Lattice parameter a of ZnS (zinc blende) as a function of pressure

This section determines the pressure at which the lattice parameter a of ZnS (zinc blende) reaches 5.3212 Å, within 0.0060 Å. The question is answered by calculations with PET-OMAD-S in UPET. For this purpose, computations are limited to the values 0, 1.5, 3, 4.5 and 6 GPa.

A first calculation is carried out at 0 GPa and returns 5.3576 Å. It is known that pressure usually shortens the lattice parameters. As the value at this stage is too high, the search proceeds to 3 GPa, which gives 5.2928 Å. Drawing a straight line through the two most recent runs gives an estimate of about 1.7 GPa. Of the available settings, 1.5 GPa lies nearest, and the run there gives 5.3238 Å. This value lies within the tolerance, and the search concludes.

The following table summarizes all runs in the order in which they were performed.

| pressure (GPa) | a (Å) |
|---|---|
| 0 | 5.3576 |
| 3 | 5.2928 |
| 1.5 | 5.3238 |